# Finding the biaxial strain in the (001) plane that gives Mg3ZnO4 (I4/mmm) a chosen density

Which biaxial strain in the (001) plane gives Mg3ZnO4 (I4/mmm) a density of 4.38 g/cm³, within 0.01 g/cm³? We find out by calculation with PBEsol in Quantum ESPRESSO 7.5. Runs are available only at 0, +1.2, +2.4 and +3.6 %.

The search starts at 0 %, which gives 4.44 g/cm³. At this point the value is too high. A known fact helps here: stretching a crystal usually lowers its density. It points the search toward +2.4 %. The value for +2.4 % is 4.31 g/cm³. A straight line through the last two runs reaches the target at about +1.1 %. The nearest available setting is +1.2 %. It gives 4.38 g/cm³. This meets the target within the tolerance. The search took three runs.

The runs above are summarized in the table below. They appear in the order in which they were made.

\begin{tabular}{lr}
\hline
strain (\%) & density (g/cm³) \\
\hline
0 & 4.44 \\
2.4 & 4.31 \\
1.2 & 4.38 \\
\hline
\end{tabular}